Tuning the mean nearest-neighbour distance of Al3GaSb3P (Amm2) through the share of Sb replaced by As

Which share of Sb replaced by As gives Al3GaSb3P (Amm2) a mean nearest-neighbour distance of 2.4617 Å? We accept any result within 0.0050 Å. To find out, we run PBE calculations in VASP 6.6.1. Only the following settings can be chosen for a run: 0, 33.3, 66.7 and 100 %.

The first run is at 0 %. It gives 2.5449 Å.

The first run sat at one end of the range of settings, and its result came out too high. That leaves settings on one side only. The next run, at 66.7 %, gives 2.4647 Å.

We have hit the target within the tolerance. The search is over.